# C (single layer): adjusting strain along the line at right angles to a shortest lattice vector under uniaxial stress to reach a given mean nearest-neighbour distance

At what strain along the line at right angles to a shortest lattice vector under uniaxial stress does C (single layer) have a mean nearest-neighbour distance of 1.4405 Å, to within 0.0010 Å? I find out with calculations in DFTB+ 25.1, using SCC-DFTB+LJ. For this question I am restricted to runs at 0, +1.2, +2.4 and +4.8 %.

I start at +1.2 % and obtain 1.4334 Å.

I next try +2.4 %, because the current value is too low and stretching a crystal usually moves its atoms apart. The run gives 1.4367 Å.

A linear estimate from the last two runs puts the target near +3.8 %. I run at +4.8 %, the closest available setting, and get 1.4430 Å.

The target of 1.4405 Å lies between the results for +2.4 % and +4.8 %, which are neighbouring settings, but neither result is within the tolerance. The closest is +4.8 %, with 1.4430 Å. A straight line between the two results reaches the target at about +3.8 %.